A screen of crystals of space group R-3m for a given bulk modulus

Which of 10 crystals of space group R-3m has a bulk modulus of 58.76 GPa, within 7.00 GPa? We calculate the bulk modulus for one candidate at a time, with SevenNet-l3i5 in SevenNet 0.13.0.

For each candidate, earlier calculations provide the volume per atom. The following table collects them.

```
candidate    volume per atom (Å³)
Nb5C2N3                      11.2
CdSnAs2                      23.5
Sc2GeTe2Se2                  29.8
LaLu3Zr4O14                  13.5
NiIrSi4                      14.6
Sn2CO                        15.0
Nb8C5                        13.6
Zr2Hf2C3N                    12.7
Ni3SnPbS2                    17.5
AlAgTe2                      25.3
```

The volume per atom helps us here. In earlier results for crystals of space group R-3m, crystals with a larger volume per atom mostly had a lower bulk modulus.

The search begins with Sn2CO, which gives 110.71 GPa. The value is above the target. Next comes Ni3SnPbS2, whose volume per atom is larger at 17.5 Å³. The result is 58.76 GPa. With this crystal the search is complete.